A crystal with a specified mean nearest-neighbour distance from among crystals of space group P-3m1

To find a crystal among 12 crystals of space group P-3m1 with a mean nearest-neighbour distance of 2.5416 Å (within 0.0400 Å), candidates were calculated one after another at the PBE level using GPAW 26.7.0. The table below gives the known mean atomic mass for all candidates.

```
candidate,mean atomic mass (u)
NiRu2Si6,48
Al3Cu2,42
Sb2O3,58
BaMg2Bi2,121
SrMg2FeH8,17
Hf2NbN3,82
Al2Cu,39
VAuTe2,126
Ge2Sn,88
LiAgB2C2,27
ZrHfNbN3,67
CoPt2Si6,69
```

In earlier results for crystals of space group P-3m1, crystals with a higher mean atomic mass mostly had a larger mean nearest-neighbour distance as well, which guides the selection here. Calculated first, CoPt2Si6 has a mean nearest-neighbour distance of 2.3869 Å. As the result is too low, Hf2NbN3 was taken next because of its higher mean atomic mass, 82 u, and it gives 2.2393 Å. For Hf2NbN3, the result moved away from the target rather than toward it, indicating that more than the mean atomic mass is at play. Since the result falls short of the target, we moved to a higher mean atomic mass and calculated BaMg2Bi2 (121 u), obtaining 3.1043 Å. A linear estimate from the last two results places the target near a mean atomic mass of 96 u. The closest remaining candidate is Ge2Sn, with 88 u. It gives 2.5497 Å. The target of 2.5416 Å is met by Ge2Sn, with 2.5497 Å, after four runs.